The search looks among 9 crystals that contain gallium for one with an effective hole mass of 0.12 mₑ ± 0.02 mₑ. Candidates are calculated one by one with PBEsol in VASP.

For each candidate, the band gap is known from earlier calculations:

```
candidate             band gap (eV)
Ga2InN3 (R3)                  0.820
Al3Ga5As4P4 (R3m)             0.939
Al3Ga2In2Sb7 (I-4m2)          0.405
GaPSe2S2 (C2)                 1.512
ScAlGa3InN6 (R3)              1.816
AlGa3InAs3P2 (Cm)             0.883
AlGaSe3 (Cc)                  1.451
Al7Ga2As6P3 (Cm)              1.286
AlGaIn4As2P4 (C222)           0.636
```

For crystals that contain gallium, earlier results indicate that the effective hole mass is mostly larger where the band gap is larger. The choice of candidates follows this trend.

The first candidate is GaPSe2S2, with an effective hole mass of 0.62 mₑ. To bring the value down, Al3Ga2In2Sb7 is chosen for its smaller band gap of 0.405 eV. It yields 0.07 mₑ. From a straight line through the last two points, the target lies at a band gap of about 0.506 eV, so AlGaIn4As2P4, the nearest remaining candidate at 0.636 eV, is next and gives 0.12 mₑ. This is the crystal the search was looking for.